### Finding the share of Ti replaced by Ge at which TiO2 (P6_3/mmc) has the desired volume per atom

This search concerns TiO2 (P6_3/mmc): which share of Ti replaced by Ge brings its volume per atom to 20.758 Å³, within 0.200 Å³? Each run is a calculation with PET-MAD-S 1.6 in UPET 0.3.1. The runs are restricted to the settings 0, 25, 50, 75 and 100 %. Intermediate values cannot be computed.

Starting at 0 %, the result is 24.163 Å³. The first value, obtained at the extreme setting, exceeds the target. Only one side is left open, and the next run, with 25 %, gives 23.298 Å³. A linear estimate through the two latest runs gives about 98 %. The run at the nearest setting, 100 %, yields 20.623 Å³. This is within the tolerance, and the search ends here.